**Finding the thickness of a film with (11-20) faces at which AlGaSbAs (R3m) reaches a target ionisation energy**

We look for the thickness of a film with (11-20) faces at which AlGaSbAs (R3m) has an ionisation energy of 4.814 eV. A difference of 0.006 eV is allowed. The runs use PBEsol in GPAW with local orbitals. The available settings are 6.3, 8.4, 10.5 and 12.6 Å. Runs at any other setting are not possible.

Our first calculation is at 12.6 Å. It yields 4.715 eV. We started at an extreme setting. The value there is too low. This leaves settings on one side only. Next comes 10.5 Å, with a result of 4.735 eV.

This is closer, but still short of the target. The next run is at 6.3 Å, further on. The result is 4.837 eV. The runs at 6.3 Å and 10.5 Å bracket the target. The next run is at 8.4 Å, in between. The result is 4.812 eV. It is within the tolerance. So four runs were enough to reach the target.

All runs described above are listed here in order.

```
thickness (Å)	ionisation energy (eV)
12.6	4.715
10.5	4.735
6.3	4.837
8.4	4.812
```